The question for LaPd3 (Cu3Au type) is at which biaxial strain in the (001) plane its density reaches 10.886 g/cm³, within 0.020 g/cm³. We are answering it with PBEsol calculations in the unnamed code. Runs are only possible at -3.6, -2.4, -1.2 and 0 %.

We started at 0 % and got 10.639 g/cm³.

Our current value is too low, and stretching a crystal usually lowers its density. That tells us which side to search, so the next setting was -1.2 %, giving 10.748 g/cm³.

From the last two points, a straight line hits the target at roughly -2.7 %. The closest setting on offer is -2.4 %, with a result of 10.881 g/cm³.

That is within the tolerance, so the search ends here after three runs.